Si3Ge3N8 (C2): setting the formation energy by varying the share of Si replaced by Sn

At which share of Si replaced by Sn does the formation energy of Si3Ge3N8 (C2) come to -0.483 eV/atom, within 0.040 eV/atom? This was determined from PBE calculations in Quantum ESPRESSO. Calculations can be carried out at 0, 33.3, 66.7 and 100 % only.

Starting at 100 %, the result is 0.228 eV/atom.

A result that is too high at the edge of the range leaves only one direction open. Accordingly, 66.7 % was chosen next, giving -0.007 eV/atom.

Moving in the same direction, a run at 33.3 % was made, since the last step did not go far enough. It yields -0.194 eV/atom.

The direction was correct but the step was too short. At 0 %, further along, -0.481 eV/atom is obtained.

This falls within the tolerance, so the search is complete after four runs.